The question is at which biaxial strain in the (100) plane the strain normal to the plane of AgCNO (Cmcm) reaches −4.54 %, within 0.60 %. I answer it with r2SCAN+D3(BJ) calculations in the unnamed plane-wave code. I can run the calculations only at the following settings: -2, -1, +1 and +2 %.

I begin with a run at +1 % and obtain −2.34 %. So far the value is too high. It is known that a crystal that is stretched in a plane usually gets thinner across it. I therefore choose +2 % as the next setting and obtain −4.64 %. This is close enough to −4.54 %, so no further run is needed.